We are given 9 crystals that contain cobalt and need one with a transverse speed of sound of 3.4 km/s, to within 0.1 km/s. Candidates are calculated one by one using MACE-MPA-0 in MACE.

Already available for each candidate is its mean atomic mass, as listed here.

| candidate | structure | mean atomic mass (u) |
|---|---|---|
| Fe3CoNi8 | Pmmm | 58.0 |
| Mn3Co2NiSi6 | Cmmm | 42.5 |
| FeCo5Pt6 | Cmmm | 126.7 |
| Co4Rh | Immm | 67.7 |
| Co8Si7Ge | R3 | 46.3 |
| Co2Cu | P-3m1 | 60.5 |
| Fe3CoNiPt | P4mm | 80.0 |
| CoNiPtSi6 | I4mm | 53.5 |
| CoNi3SiGe3 | Pm | 60.1 |

Here we rely on earlier results for crystals that contain cobalt, in which a higher mean atomic mass mostly goes together with a lower transverse speed of sound.

For Co2Cu, the first candidate, the result is 3.1 km/s. To bring the value up, the next candidate has a lower mean atomic mass: Co8Si7Ge (46.3 u). It returns 4.2 km/s. The last two results, joined by a straight line, point to a mean atomic mass of about 56.6 u. Nearest among those left is Fe3CoNi8 (58.0 u), which yields 3.4 km/s. This is the crystal we were looking for, so the search ends.